Finding the biaxial strain in the (001) plane that gives MnFe3Co2 (P4/mmm) a chosen density

This section looks for the biaxial strain in the (001) plane at which the density of MnFe3Co2 (P4/mmm) comes to 8.363 g/cm³ (to within 0.010 g/cm³). The calculations use PET-OMat-S in UPET. Runs are possible at -3, -2, -1 and 0 % and at no other settings.

The first run, at -2 %, gives 8.431 g/cm³. So far the result is too high. Given that stretching a crystal usually lowers its density, the setting on the side indicated is 0 %, and it yields 8.299 g/cm³. The last two points, joined by a straight line, reach the target at about -1.0 %. The closest available setting, -1 %, gives 8.366 g/cm³. This is within the tolerance of the target, and the search is complete.